**Tuning the volume per atom of GeSn3O8 (I-42m) by pressure**

Problem: for GeSn3O8 (I-42m), which pressure brings the volume per atom to 10.31 Å³ within 0.03 Å³? Each trial is an r2SCAN calculation in the unnamed code. Only the settings 0, 5, 10 and 15 GPa can be used for runs.

At 0 GPa, the first run gives 10.83 Å³.

The value is too high. We know that pressure lowers the volume per atom, so 10 GPa is the setting to try, and it yields 10.33 Å³. Within tolerance at 10 GPa, with 10.33 Å³. Total: two runs.